Among 8 point defects in crystals that contain vanadium, we are looking for one whose substitution energy is 1.0 eV, to within 0.2 eV. Each candidate is calculated in turn with r2SCAN+D3(BJ)-ATM in the unnamed plane-wave code. From earlier calculations, we already know the change in volume per atom of each candidate. The table below lists these values.

```
candidate	crystal structure	defect	change in volume (%)
Na3VO4	I-42m	Sn-doped, cell of 32 atoms	3.0
VCu3S4	P-43m	Mo-doped, cell of 32 atoms	0.9
BiVO4	I4_1/amd	P-doped, cell of 36 atoms	5.2
ScVO4	I4_1/a	Bi-doped, cell of 24 atoms	4.0
V3Ge	Pm-3n	Ga-doped, cell of 32 atoms	0.2
LaVO4	P2_1/c	Ta-doped, cell of 24 atoms	1.8
Sr3V2O8	R-3m	Lu-doped, cell of 26 atoms	-2.4
V2AlC	P6_3/mmc	B-doped, cell of 32 atoms	0.6
```

Among point defects in crystals that contain vanadium, a larger change in volume per atom usually goes with a higher substitution energy, according to earlier results. This helps us decide which candidate to try next.

Our first calculation is for Sn-doped Na3VO4, with a result of 7.3 eV. We are too high, which points to a crystal with a smaller change in volume per atom. With -2.4 %, Lu-doped Sr3V2O8 fits, and it gives 1.0 eV. This is the crystal we were looking for.